Target: a density of 2.985 g/cm³ for Si13Ge3 (Cm), within 0.006 g/cm³. Setting: biaxial strain in the (001) plane. Method: PET-OMAD-S in UPET. Calculations are available only at -1.6, -0.8, 0, +0.8 and +1.6 %.

Run one uses 0 % and gives 2.957 g/cm³.

Because stretching a crystal usually lowers its density, a result that is too low points to -0.8 %. That setting gives 2.987 g/cm³.

This is within the tolerance of the target, so the search stops.